# Searching crystals that contain aluminium for a chosen formation energy

The aim was to find, among 10 crystals that contain aluminium, one whose formation energy is −3.36 eV/atom to within 0.10 eV/atom, calculating candidates one after another with SevenNet-l3i5 in SevenNet.

The table below lists the mean nearest-neighbour distance of each candidate, as known from earlier calculations.

\begin{tabular}{lrr}
\hline
candidate & structure & mean nearest-neighbour distance (Å) \\
\hline
Y2V2AlSb & Amm2 & 2.77 \\
Al2GaBAs4 & Cm & 2.29 \\
AlGa5N6 & P3m1 & 1.95 \\
Al4NiPt2Ru & Cmmm & 2.56 \\
Ba2AlSbO6 & P4/mmm & 2.16 \\
La2AlBiO6 & R-3 & 2.08 \\
Lu2ScAlO6 & R3 & 2.02 \\
Y6AlGaC2 & Fm-3m & 2.64 \\
TiAlBi2O6 & Fm-3m & 2.07 \\
Ti3Al2Mo3C4 & P-3m1 & 2.24 \\
\hline
\end{tabular}

Earlier results for crystals that contain aluminium show that those with a larger mean nearest-neighbour distance mostly have a higher formation energy, which guides the choice among these candidates.

1. We started with Al4NiPt2Ru, which gives −0.88 eV/atom.
2. The value is above the target, and the next candidate therefore has a smaller mean nearest-neighbour distance. For Lu2ScAlO6, with 2.02 Å, the result is −3.40 eV/atom.

The result falls within the tolerance, so this is the crystal the search was looking for.